Mean nearest-neighbour distance of ScIn3O6 (R3) as a function of share of In replaced by Ga

For ScIn3O6 (R3), the share of In replaced by Ga is sought at which the mean nearest-neighbour distance equals 2.10 Å to within 0.01 Å. The runs are done with PBEsol in Quantum ESPRESSO 7.5. Runs are available only at 0, 33.3, 66.7 and 100 %.

Starting at 100 % gives a value of 1.95 Å. An end-of-range setting was used first. Its value was too low, and only one direction was left open. The next run, at 33.3 %, gave 2.04 Å. Continuing in the same direction, the next run at 0 % gives 2.10 Å. This lies within the tolerance of the target, so the search ends.